Search for the biaxial strain in its plane at which TlI (single layer) reaches a target band gap

Which biaxial strain in its plane gives TlI (single layer) a band gap of 4.28 eV, within 0.01 eV? This is determined with PBE0@PBE in GPAW. Structures were relaxed beforehand with r2SCAN+rVV10. The settings open to calculation are 0, +1.5, +3 and +6 %, and no others.

At 0 % the result is 4.15 eV. The result of the first run, made at an end of the range, is too low. Only settings on one side are left, and +3 % comes next, giving 4.28 eV. The result is within the tolerance, and the search stops.